For a set of 11 crystals that contain gallium, a candidate with a formation energy of −0.515 eV/atom, within 0.040 eV/atom, was sought. The calculations were performed with SIESTA and PBE, one candidate at a time. Earlier calculations provide the volume per atom for every candidate. These values are given below.

| candidate | structure | volume per atom (Å³) |
|---|---|---|
| GaAuS2 | C2/m | 18.64 |
| ScAlGa2O6 | R3 | 10.26 |
| Ga2PdPt | P4/mmm | 15.48 |
| Mg3GaAs | Pm-3m | 25.74 |
| Al2GaIn2Sb5 | C2 | 32.84 |
| GaAlSb2 | R3m | 30.40 |
| MgGaTe2I | P2/m | 33.19 |
| ScGaN2 | P4/mmm | 10.92 |
| Mg2GaTl | F-43m | 23.84 |
| Al2GaBAs4 | P-42m | 21.33 |
| GaInCdSe4 | I-4 | 28.53 |

The choice of the next candidate was based on earlier results for crystals that contain gallium, according to which a larger volume per atom is mostly accompanied by a higher formation energy.

The first candidate was ScGaN2, for which a formation energy of −1.077 eV/atom was obtained. A crystal with a larger volume per atom was required, since the result was too low. For GaAuS2, with 18.64 Å³, the calculation yielded −0.194 eV/atom. According to a linear estimate, the target corresponded to a volume per atom of about 15.83 Å³. The next candidate was Ga2PdPt (15.48 Å³), which gave −0.516 eV/atom. Since this result lies within the tolerance, the search was concluded with this crystal.